Problem: which of 15 crystals that contain scandium has a minimum direct gap of 5.0 eV, within 0.2 eV? We calculate the minimum direct gap one candidate at a time, with PW91 in SIESTA 5.4.2. The crystal structures were relaxed beforehand with PBE.

We already have the mean atomic mass for each crystal. It is shown in the table.

```
candidate           mean atomic mass (u)
SrSc2SnO6 (R32)                    39.22
LaScAl2O6 (P-3m1)                  33.38
Sc2AlGaO6 (R3)                     28.26
LaScGaN3 (P3m1)                    49.27
ScTaPb2O6 (P4/mmm)                 73.63
Sc5AlIn2N8 (P3m1)                  37.09
Sc2CdSi2O8 (P-3c1)                 29.73
CaSc2Si2O8 (P-3c1)                 24.17
MgSc2Si2O8 (P-3c1)                 22.95
Sc4Ti3O12 (R-3)                    27.13
ScAlInN3 (P3m1)                    38.13
Sc3AlGaN5 (Imm2)                   30.16
ScInN2 (Pmmn)                      46.95
Sc2GaN3 (P-3m1)                    33.61
Sc2Se3 (Pnma)                      65.37
```

Earlier results for crystals that contain scandium show a trend. Those with a higher mean atomic mass mostly have a smaller minimum direct gap. We use this to guide the choice.

The first candidate is ScTaPb2O6. Its minimum direct gap comes out as 2.1 eV.

The result falls short of the target. The next candidate should have a lower mean atomic mass. We take ScInN2, whose mean atomic mass is 46.95 u, and obtain 1.8 eV.

With ScInN2, the search took a step backwards. The mean atomic mass is evidently not the only influence. We keep searching. We are below the target. We therefore move to a lower mean atomic mass. The candidate MgSc2Si2O8 has 22.95 u and gives 4.9 eV.

The value matches the target within the tolerance. This crystal is the one sought, found after three runs.